This section searches 12 films that contain antimony for an ionisation energy of 5.1 eV, within 0.1 eV. Each candidate is calculated in turn with PBEsol in the unnamed plane-wave code.

The mean nearest-neighbour distance of each candidate is known from earlier calculations. The table lists these values.

```
candidate	crystal structure	film	mean nearest-neighbour distance (Å)
Al2GaSb3(11-20)	P3m1	8.7 Å	2.647
In6SbAs2P3(10-10)	P31m	19.2 Å	2.574
GaInSbAs(11-20)	R3m	6.5 Å	2.570
BSbO4(110)	I4_1/amd	6.7 Å	1.595
Ga5SbAs2P2(100)	Imm2	4.0 Å	2.362
ScGe2SbTe5(010)	Cm	11.9 Å	2.778
ZnSb(001)	Pbca	12.1 Å	2.586
GaIn2Sb2As(100)	Imm2	8.8 Å	2.582
AlGaSbP(11-20)	R3m	4.2 Å	2.381
VSbO4(100)	I-4m2	3.9 Å	1.799
GaInSbN(11-20)	R3m	3.9 Å	2.093
Al4GaSbAs4(11-20)	R3m	6.1 Å	2.464
```

The choice of candidates is guided by earlier results. For films that contain antimony, those with a larger mean nearest-neighbour distance mostly have a lower ionisation energy.

1. A first calculation for GaIn2Sb2As(100) yields an ionisation energy of 4.6 eV.
2. This is below the target. The next crystal is AlGaSbP(11-20), whose mean nearest-neighbour distance of 2.381 Å is smaller. It gives 5.4 eV.
3. The straight line through the last two results points to a mean nearest-neighbour distance of about 2.456 Å. The next candidate is Al4GaSbAs4(11-20), at 2.464 Å. Its value is 5.1 eV.

This is within the tolerance. This crystal is the one sought.